This entry records a search among 10 crystals that contain carbon for one with a maximum zone-centre phonon frequency without LO shift of 707 cm⁻¹, within 10 cm⁻¹. Candidates are calculated one after another with r2SCAN, using the unnamed plane-wave code.

The candidates and their mean nearest-neighbour distance, taken from earlier calculations, are shown below.

| candidate | structure | mean nearest-neighbour distance (Å) |
|---|---|---|
| Ta2C | CdI2 type | 2.189 |
| TaV3C4 | Pm-3m | 2.124 |
| Nb2SbC | P6_3/mmc | 2.400 |
| Si3C | P2_1/m | 2.018 |
| TiMoC | I-4m2 | 2.037 |
| NiPbC | half-Heusler | 2.471 |
| Ta2VC3 | Immm | 2.168 |
| RbSeCF3 | P2_1/c | 1.726 |
| Ge4C | I-4m2 | 2.245 |
| TaC | P6_3/mmc | 2.132 |

Among crystals that contain carbon, a larger mean nearest-neighbour distance has mostly gone with a lower maximum zone-centre phonon frequency without LO shift in earlier results. The search uses this to pick the next candidate.

TaV3C4 is tried first and gives 747 cm⁻¹. Too high, so Ta2VC3 is chosen next for its larger mean nearest-neighbour distance of 2.168 Å. Its result is 704 cm⁻¹. This is the crystal that matches 707 cm⁻¹, so the search finishes here.